The question is at which share of Pb replaced by Sn the longitudinal speed of sound of PbS (rock salt) reaches 4.37 km/s, within 0.05 km/s. Calculations with PBEsol in the unnamed plane-wave code answer it. Calculations are available only at 0, 25, 50, 75 and 100 %, so the answer must be chosen from these settings.

At 50 %, the starting point, the result is 3.98 km/s. This is too low, and one run does not show which way to go, so a second run follows at 0 %. It gives 3.64 km/s. The change took the value further from the target, so the next setting, 100 %, lies on the other side. It yields 4.47 km/s. Since the runs at 50 % and 100 % bracket the target, 75 % is tried next and gives 4.21 km/s. The search ends without a match. Neighbouring settings 75 % and 100 % give results on either side of 4.37 km/s, neither within the tolerance. Of the two, 100 % comes closest with 4.47 km/s. Interpolating linearly between them gives about 90 % for the target.